Which of 10 crystals of space group P1 has a mean nearest-neighbour distance of 2.495 Å, within 0.020 Å? The mean nearest-neighbour distance was calculated for one candidate at a time with HSE06+D3 in VASP 6.6.1.

The following table gives the previously known mean atomic mass for every candidate.

```
candidate       mean atomic mass (u)
Bi3Sb3Te3Se4S2                   117
P4SeS5                            36
ZrSeS                             67
BiSbS4                            76
P8Se11S                           57
AlIn2Se3                          82
AlIn3Se4                          86
AlGa3Te10                        108
Al3GaTe10                        102
BiSb5Te3Se4S2                    105
```

For crystals of space group P1, earlier results indicate that the mean nearest-neighbour distance is mostly larger where the mean atomic mass is higher. The choice of candidates follows this tendency.

1. The first candidate is P8Se11S, whose mean nearest-neighbour distance comes out as 2.246 Å.
2. The next candidate is AlIn2Se3, selected for its higher mean atomic mass of 82 u, since the previous value was too low. Its result is 2.492 Å.

The result falls within the tolerance, so this crystal is the one that was looked for, and the search ends after two runs.